The question is which of 12 crystals of space group C2/m has an effective hole mass of 0.633 mₑ, within 0.060 mₑ. The effective hole mass is calculated with PBE in CP2K, one candidate at a time. Below is the band gap of each candidate, taken from earlier calculations.

```
candidate   band gap (eV)
MgHfZnSe4           1.066
RbKLa2S4            2.501
Y9Sc2InN12          0.497
LuScO3              3.702
Sc2GaN3             0.864
Sr2HfSnO6           3.766
NaAg4I5             1.287
CsRbLi4Cl6          5.180
Sc3AlGa2N6          1.306
LaLuTl2S4           1.635
MgGeC2N4            1.038
MgCdSe2O8           2.011
```

Among crystals of space group C2/m, a larger band gap has mostly gone with a larger effective hole mass in earlier results. That guided the choice here.

First candidate: Sr2HfSnO6, giving 2.107 mₑ. The result is above the target, so I took Y9Sc2InN12, with a smaller band gap of 0.497 eV. It gives 0.436 mₑ. A straight line through the last two results puts the target at a band gap of about 0.882 eV. Of those left, Sc2GaN3 comes nearest (0.864 eV), and it gives 0.526 mₑ. The last two results give a linear estimate of about 1.300 eV for the band gap. Among the remaining candidates, Sc3AlGa2N6 is nearest at 1.306 eV. It gives 0.614 mₑ. That meets the target of 0.633 mₑ, and the search stops after four runs.